Of 8 crystals that contain antimony, one is sought whose effective electron mass comes to 0.76 mₑ, within 0.02 mₑ. Each candidate is calculated in turn with PBE+D3(BJ) in VASP 6.6.1. The following table lists the band gap for every candidate, taken from earlier calculations.

| candidate | band gap (eV) |
|---|---|
| GaSbI3Cl3 (P3) | 1.71 |
| Sb2AsPS6 (Cm) | 1.21 |
| Bi2Sb2TeSe2S3 (Cm) | 0.45 |
| Sb2IBrO2 (P4mm) | 1.24 |
| Sb2S2IBr (Pmn2_1) | 1.70 |
| Bi2Sb2Se3S3 (R3m) | 0.32 |
| Bi2Sb2Te2Se3S (Cm) | 0.50 |
| CuSbBr2F2 (Pmn2_1) | 0.88 |

For crystals that contain antimony, earlier results link a larger band gap to a larger effective electron mass in most cases. The choice of the next candidate follows this trend.

1. Starting with CuSbBr2F2, the result is 0.66 mₑ.
2. This is too low, so the next candidate has a larger band gap: Sb2AsPS6, at 1.21 eV. It gives 0.56 mₑ.
3. Against the rule of thumb, Sb2AsPS6 moved the result away from the target. The band gap alone does not decide the outcome. Since the value lies below the target, Sb2S2IBr is chosen next for its larger band gap of 1.70 eV. It yields 0.39 mₑ.
4. The result for Sb2S2IBr moved away from the target, against the rule of thumb, so the band gap is not all that counts. To raise the result, a crystal with a larger band gap is taken: GaSbI3Cl3 (1.71 eV). Its result is 0.76 mₑ.

This crystal meets the target of 0.76 mₑ within the tolerance and is the one that was looked for.